This entry seeks, among 13 crystals of space group P-3m1, one with a volume per atom of 18.722 Å³, within 0.700 Å³. The volume per atom is calculated for one candidate at a time with rev-vdW-DF2 in VASP. The table lists the candidates with their known mean atomic masses.

| candidate | mean atomic mass (u) |
|---|---|
| Hf2TiTe6 | 130 |
| Ge2Bi2Te5 | 133 |
| SiSnC2 | 43 |
| GeSnC | 68 |
| Mg2Ga2Te2S3 | 60 |
| HfMo2Se6 | 94 |
| MoTeS | 85 |
| FeH2O2 | 18 |
| FeBr2 | 72 |
| PtMoS4 | 70 |
| Mg3ZnI8 | 96 |
| TiAs2O6F2 | 30 |
| PtSn3Se8 | 99 |

In earlier results for crystals of space group P-3m1, crystals whose mean atomic mass is higher mostly had a larger volume per atom. The search follows this rule within the family.

1. Starting with PtSn3Se8 gives 24.681 Å³.
2. With the result too high, PtMoS4 is chosen for its lower mean atomic mass of 70 u. It returns 18.302 Å³.

Here the crystal that was looked for is found, and no further candidates are needed.